Which of 12 crystals that contain antimony has a maximum zone-centre phonon frequency without LO shift of 232.07 cm⁻¹, within 10.00 cm⁻¹? The maximum zone-centre phonon frequency without LO shift is calculated for one candidate at a time, with LDA in CP2K.

The table below shows the mean nearest-neighbour distance for each candidate. The values come from earlier calculations.

```
candidate   structure  mean nearest-neighbour distance (Å)
GeBiSbS4        I-4m2                               2.6846
In4Sb2AsP         I-4                               2.6197
Al2GaInSb4       Pmm2                               2.6501
In2SbN           P3m1                               2.3286
GaIn3Sb4        P-43m                               2.7077
In2SbP           R-3m                               2.7952
Sb2Te2Se         R-3m                               2.9743
CuSbS2           P3m1                               2.3287
Al2InSb3        I-4m2                               2.6712
Sn3Sb            Pmmm                               3.0104
AlSbPN           P3m1                               2.1733
InAgSb2         P-6m2                               2.8941
```

Earlier results for crystals that contain antimony show a trend. Those with a larger mean nearest-neighbour distance mostly have a lower maximum zone-centre phonon frequency without LO shift. We use this to guide the choice.

We start with In2SbN, which gives 472.69 cm⁻¹. The result is above the target. The next choice is In2SbP, with a larger mean nearest-neighbour distance of 2.7952 Å. It gives 188.25 cm⁻¹. By a linear estimate, the target needs a mean nearest-neighbour distance of about 2.7233 Å. Among the remaining crystals, GaIn3Sb4 is closest at 2.7077 Å. Its result is 197.27 cm⁻¹. The last two results, on a straight line, put the target near 2.3701 Å in mean nearest-neighbour distance. The nearest remaining candidate, CuSbS2 (2.3287 Å), gives 344.36 cm⁻¹. A straight line through the last two points suggests a mean nearest-neighbour distance of about 2.6180 Å. The candidate left that comes nearest is In4Sb2AsP, with 2.6197 Å. It gives 307.47 cm⁻¹. Too high. A crystal with a larger mean nearest-neighbour distance is next. GeBiSbS4 has 2.6846 Å and gives 231.35 cm⁻¹. The value fits the target within the tolerance. The search ends after six runs.